### Finding the strain along [0001] under uniaxial stress that sets the uniaxial stress of TiMoCN (P3m1)

Question: at which strain along [0001] under uniaxial stress does the uniaxial stress of TiMoCN (P3m1) reach −2.108 GPa, within 0.400 GPa? We answer this with PBEsol calculations in SIESTA. The list of possible settings is fixed: -1, -0.5, +0.5 and +1 %. Runs at other settings are not possible.

At +0.5 %, the first calculation gives 2.002 GPa. The last result is too high. The relevant physics is that more stretching needs more tensile stress. −1 % lies on the side this suggests. Its result is −4.166 GPa. A linear estimate from the last two points puts the target near −0.50 %. We run −0.5 %, the closest setting. It gives −2.068 GPa. That is close enough to −2.108 GPa. We stop after three runs.

All runs from this page are collected here. They appear in the order they were made.

| strain (%) | uniaxial stress (GPa) |
|---|---|
| 0.5 | 2.002 |
| −1 | −4.166 |
| −0.5 | −2.068 |